The aim is to identify one of 10 crystals of space group P-3m1 that contain nitrogen with an effective electron mass of 0.191 mₑ, accurate to 0.010 mₑ, and PBEsol calculations in VASP 6.6.1 are carried out candidate by candidate. The minimum direct gap of each candidate is known from earlier calculations and is listed in the following table.

\begin{tabular}{lr}
\hline
candidate & minimum direct gap (eV) \\
\hline
CaMg2N2 & 2.1 \\
CaBe2N2 & 2.8 \\
GaInN2 & 0.7 \\
Lu2InN3 & 1.9 \\
Li6I3N & 2.2 \\
InAlN2 & 1.5 \\
YIn2N3 & 1.0 \\
Mg2ZnN2 & 0.8 \\
SrMg2N2 & 1.8 \\
Be2CdN2 & 1.6 \\
\hline
\end{tabular}

Earlier results for crystals of space group P-3m1 that contain nitrogen show that those with a larger minimum direct gap mostly have a larger effective electron mass, and this trend guided the choice of candidates.

The search starts with CaBe2N2, for which the calculation gives 0.613 mₑ.

As the result exceeds the target, the search turns to a crystal with a smaller minimum direct gap, namely YIn2N3 (1.0 eV), and obtains 0.131 mₑ.

Too low a result leads next to InAlN2, whose minimum direct gap of 1.5 eV is larger, and the calculation gives 0.184 mₑ.

This value matches the target of 0.191 mₑ within the tolerance, so this crystal is the one sought.